On the pressure required for a prescribed lattice parameter a of LiCd2Ge (F-43m)

The question addressed here is at which pressure the lattice parameter a of LiCd2Ge (F-43m) reaches 6.7040 Å, within 0.0080 Å. It is answered by PBEsol calculations in CP2K 2026.2. Within the present scheme, calculations are possible exclusively at 0, 1.5, 3 and 4.5 GPa.

A first calculation at 0 GPa gives 6.7603 Å. The current value is too high. It is known that pressure usually shortens the lattice parameters. The search therefore moves to 3 GPa, which yields 6.6509 Å. From a linear estimate based on the last two runs, the target lies at about 1.5 GPa. The next run is therefore made at 1.5 GPa, the nearest available setting, and gives 6.7022 Å. This value meets the target of 6.7040 Å within the tolerance, and no further run is needed.